Volume per atom of Li2NbAgO4 (P-6m2) as a function of pressure

Target: a volume per atom of 12.232 Å³ for Li2NbAgO4 (P-6m2), within 0.080 Å³. Setting varied: pressure. Method: PET-MAD-S 1.6 in UPET. Values are available at 0, 4, 8 and 12 GPa. Other settings have no entries.

First run: at 0 GPa, 13.005 Å³.
The value so far is too high. Since pressure lowers the volume per atom, the next run uses 8 GPa. It gives 11.767 Å³.
A linear estimate places the target at about 5.0 GPa. So the next run is at 4 GPa, which gives 12.273 Å³.
That is within the tolerance. In total the search took three runs.